Among 10 crystals of space group R3m, one with a minimum optical phonon frequency of 185 cm⁻¹, within 4 cm⁻¹, was sought. Candidates were calculated one after another with PBEsol in Quantum ESPRESSO. Known values of the mean atomic mass for the candidates were as follows.

```
candidate,mean atomic mass (u)
InCdSbS,95.3
ScGaHgO4,54.2
Ca2AuN,72.8
Al7As6P,47.8
InCdPS,72.6
CdSiN2,42.1
GaInSbN,80.1
CsGeI3,117.2
InCdAsS,83.6
Al2CO,20.5
```

For crystals of space group R3m, earlier results indicated that the minimum optical phonon frequency was mostly lower when the mean atomic mass was higher. Candidates were picked on that basis.

Candidate 1, InCdSbS, gave a minimum optical phonon frequency of 34 cm⁻¹.

The result lay below the target. The next candidate, Al2CO, had a lower mean atomic mass (20.5 u) and gave 186 cm⁻¹.

With this result inside the tolerance, the crystal was identified and no further candidates were examined. The search used two runs.